Target density for Ca3SbN (Pm-3m): a scan over strain along [001] under uniaxial stress

The target is a density of 3.860 g/cm³ for Ca3SbN (Pm-3m), with a tolerance of 0.004 g/cm³. The setting varied is the strain along [001] under uniaxial stress. Each run uses PBEsol in VASP. Only the settings -1.6, -0.8, 0, +0.8 and +1.6 % were available for the runs.

We begin at 0 %. The result is 3.819 g/cm³. The result so far is too low. It is known that stretching a crystal usually lowers its density. The next run therefore uses -0.8 %. It gives 3.839 g/cm³.

A linear estimate from the last two points puts the target near -1.64 %. We run at -1.6 %, the closest setting available. The result is 3.860 g/cm³. The result falls within the tolerance. In total, the search took three runs.